The target is a lattice parameter c of 6.65 Å for AlBN2 (P-6m2), with a tolerance of 0.04 Å. The setting to be varied is the pressure. All runs use PBE+D3 in Quantum ESPRESSO. Only the settings 0, 1.5, 3 and 4.5 GPa can be computed. Values between them are not available.

The first setting is 0 GPa. It gives 7.05 Å. So far the result is too high. It is known that pressure usually shortens the lattice parameters. The search therefore moves to 3 GPa. The value there is 6.42 Å. The last two runs define a straight line. It meets the target at roughly 1.9 GPa. The closest setting available is 1.5 GPa, with a result of 6.65 Å. This is within the tolerance. No further run is needed.